**Which shear strain between [001] and [010] gives WMo7 (P2/m) the wanted mean nearest-neighbour distance**

At which shear strain between [001] and [010] does the mean nearest-neighbour distance of WMo7 (P2/m) reach 2.6681 Å, within 0.0020 Å? We answer this with PBEsol calculations in GPAW. The calculations can be set up for the following settings and no others: 0, +1.2, +2.4 and +3.6 %.

The search begins at +2.4 %, with a result of 2.6825 Å. Too high, but a single point does not tell the direction. The second run, at +3.6 %, gives 2.6685 Å. This falls within the tolerance. The search is complete after two runs.